Finding the biaxial strain in the (11-20) plane that gives Zn5CdTe5Se (P3m1) a chosen mean nearest-neighbour distance

For Zn5CdTe5Se (P3m1), a mean nearest-neighbour distance of 2.610 Å is targeted, with a tolerance of 0.001 Å. The biaxial strain in the (11-20) plane is varied, and each setting is calculated with Stillinger-Weber in LAMMPS 22 Jul 2025. Runs could be carried out at 0, +0.8, +1.6 and +2.4 % and at no other setting.

The search begins at +2.4 %, which gives 2.627 Å.
It is known that stretching a crystal usually moves its atoms apart. With the current value too high, this fixes the side on which the next setting lies. The run at +1.6 % gave 2.620 Å.
Following a straight line through the two latest results, the target should lie near +0.46 %. The run is made at +0.8 % and yields 2.615 Å.
A linear estimate from the last two results points to about 0.00 %. The run at 0 %, the closest available setting, gives 2.610 Å.
This value is within the tolerance. The search ends after four runs.

The complete set of runs is given below in the order of execution.

| strain (%) | mean nearest-neighbour distance (Å) |
|---|---|
| 2.4 | 2.627 |
| 1.6 | 2.620 |
| 0.8 | 2.615 |
| 0 | 2.610 |